A target volume per atom among crystals that contain barium

Among 10 crystals that contain barium, we looked for one with a volume per atom of 18.8 Å³, allowing 0.3 Å³, and evaluated the candidates one by one with PBE+D3 in CP2K. The mean atomic mass, already known for every candidate, is listed below.

```
candidate	structure	mean atomic mass (u)
Ba2In2O5	Ima2	64.9
BaSrCd2	Heusler	112.4
BaPbSO2	P4/mmm	81.7
Ba2CuHgO4	P4/mmm	75.3
BaSnSO2	P4/mmm	64.0
BaGeSO2	P4/mmm	54.8
Ba3Zn3P2TeO14	P321	44.4
BaSiSO2	P4/mmm	45.9
BaLiB3S6	Cc	33.6
BaCu2Se2	I4/mmm	84.5
```

Among crystals that contain barium, a higher mean atomic mass has mostly gone with a larger volume per atom in earlier results, and this guides which candidate to try.

The search began with Ba2In2O5, with a result of 17.8 Å³. As this falls short of the target, we moved to Ba2CuHgO4, a crystal with a higher mean atomic mass (75.3 u), which gives 19.0 Å³. With this the target of 18.8 Å³ is met within the tolerance, and this crystal is the answer.